Which of the 11 crystals of space group Pmm2 that contain oxygen has a formation energy of −1.764 eV/atom, give or take 0.060 eV/atom? I checked one candidate at a time with LDA calculations in the unnamed code. For each candidate, the volume per atom is known from previous calculations:

```
candidate   volume per atom (Å³)
TiSnTeO2                   19.08
SrTiSnPbO6                 12.51
TiVPb2O6                   11.39
Ta3SbO10                   13.47
BaZr2PbO6                  14.19
SrCaTiSnO6                 12.22
CaTiSeO2                   15.22
MgSnO2                     16.05
TiSnSO2                    14.74
TiSnSeO2                   16.28
SrZr2PbO6                  13.93
```

For crystals of space group Pmm2 that contain oxygen, previous results suggest that the volume per atom and the formation energy mostly rise together. Candidates with a larger volume per atom should therefore have a higher formation energy, and I chose on that basis.

First up was TiVPb2O6, with a result of −2.401 eV/atom.

That is too low, so the next candidate needed a larger volume per atom: SrZr2PbO6, with 13.93 Å³. It gave −3.188 eV/atom.

With SrZr2PbO6, the value went the wrong way despite the rule of thumb. The volume per atom evidently isn't the whole story. With the result too low, TiSnTeO2 came next because of its larger volume per atom (19.08 Å³). It gave −1.582 eV/atom.

Since the result was too high, I moved to a crystal with a smaller volume per atom, TiSnSeO2 (16.28 Å³), and got −1.791 eV/atom.

That puts it within the tolerance, so I stopped the search with this crystal.